The aim here is to find the biaxial strain in the (0001) plane at which GaAlN2 (P3m1) has a volume per atom of 10.83 Å³, within 0.02 Å³. The calculations use LDA in SIESTA. Runs exist for 0, +0.8, +1.6 and +2.4 % and for no other settings.

The first run, at 0 %, gives 10.70 Å³.

So far the result is too low. We know that stretching a crystal usually gives it more volume, so the search moves to +0.8 %. That run gives 10.83 Å³. This lands within the tolerance around the target of 10.83 Å³, so no further runs are needed.